This workflow looks for the biaxial strain in the (010) plane that brings the volume per atom of ZrHf2TiSi4 (Pm) to 16.433 Å³, allowing a deviation of 0.030 Å³, and answers the question with r2SCAN calculations in VASP 6.6.1. Calculations are limited to a fixed set of settings, namely -1.6, -0.8, 0, +0.8 and +1.6 %.

The first run, at 0 %, gives 16.597 Å³.

The value obtained so far is too high. Because stretching a crystal usually gives it more volume, the search moves to -0.8 %, which gives 16.431 Å³. With this, the target of 16.433 Å³ is met within the tolerance, and no further runs are needed.